The aim here is to find the pressure at which the minimum direct gap of Sr2NbInO6 (Fm-3m) reaches 5.730 eV, within 0.005 eV. This is done with calculations using HSE06@PBE in GPAW 26.7.0. For the relaxation of the crystal structures, PBE was used, a different method from the one behind these values. Only a fixed set of settings is available for the runs, namely 0, 1.5, 3 and 4.5 GPa.

The first run, at 0 GPa, gives 5.631 eV. Since the first result was too low and it came from the setting at the very end of the range, the search had to move in the only direction left. This led to 3 GPa, which gave 5.697 eV. Following a straight line through the last two points, the target should be reached at about 4.5 GPa. At 4.5 GPa, the closest setting available, the result is 5.727 eV. This result is close enough to the target of 5.730 eV, and the search stops after three runs.